It is asked which of 10 crystals that contain ruthenium has a maximum instantaneous d-shell moment of 1.689 μB, within 0.010 μB. The maximum instantaneous d-shell moment is calculated with PBEsol+DMFT in w2dynamics for one candidate at a time. The crystal structures had been relaxed beforehand with r2SCAN. DMFT describes the paramagnet at 600 K.

The table below lists the maximum lasting d-shell moment of the candidates, as obtained in earlier calculations.

| candidate | structure | max. lasting moment of a d shell (μB) |
|---|---|---|
| PtRu2 | Immm | 0.107 |
| Co3Ni3Ru | R3m | 0.958 |
| RuWO4 | Cmmm | 0.291 |
| Sr4TiRuO8 | Cmmm | 1.653 |
| GaRu3Ge2 | P-6m2 | 0.369 |
| Ru2SiGe | P2_1 | 0.048 |
| IrRu | R-3m | 0.115 |
| CoRu5Sn6 | C2/m | 1.290 |
| Al2Ru | antifluorite | 0.080 |
| In3Ru2Pb | Pmmm | 0.104 |

The choice is guided by a trend seen in earlier results for crystals that contain ruthenium: among them, a larger maximum lasting d-shell moment mostly goes with a larger maximum instantaneous d-shell moment.

A value of 1.599 μB results for PtRu2, the first candidate. A crystal with a larger maximum lasting d-shell moment is needed because the last value is too low. The choice falls on GaRu3Ge2 (maximum lasting d-shell moment 0.369 μB), which gives 1.528 μB. The calculation for GaRu3Ge2 leads away from the target, contrary to the rule of thumb. Other factors besides the maximum lasting d-shell moment must be involved, and the search is resumed. Since the value falls short of the target, a candidate with a larger maximum lasting d-shell moment is chosen, namely Co3Ni3Ru (0.958 μB). The calculation yields 1.688 μB. This crystal is therefore the one that was sought, and the search ends.